Searching crystals of three elements for a wanted band gap

The search covers 11 crystals of three elements. Target: a band gap of 1.551 eV, within 0.200 eV. Each run is one HSE06 calculation in VASP for one candidate. We already know the volume per atom of every candidate from earlier calculations. Here they are.

```
candidate,structure,volume per atom (Å³)
Ca2HfSe4,I4/mmm,27.844
Ga4As3P,P-43m,22.209
ZrZnO3,I4/mcm,12.379
Sn2TeS3,R-3m,26.114
MgSiP2,I-42d,20.723
GaInS2,R3m,22.118
BaZrO3,cubic perovskite,14.745
SiCN2,Pmn2_1,8.849
HfSi5N8,I-4,10.380
Na3PSe4,I-43m,24.569
AlCuTe2,P-4m2,27.600
```

Earlier results for crystals of three elements show that a larger volume per atom mostly goes with a smaller band gap. This guides the choice.

We start with HfSi5N8. The result is 4.771 eV.

Since the result is too high, we choose a crystal with a larger volume per atom. This is Sn2TeS3, at 26.114 Å³. Its result is 0.807 eV.

From a straight line through the two most recent points, a volume per atom of about 23.161 Å³ is expected to meet the target. Among those left, Ga4As3P (22.209 Å³) is nearest, and its result is 1.652 eV.

Result: Ga4As3P, with 1.652 eV. That meets the target. Runs used: three runs.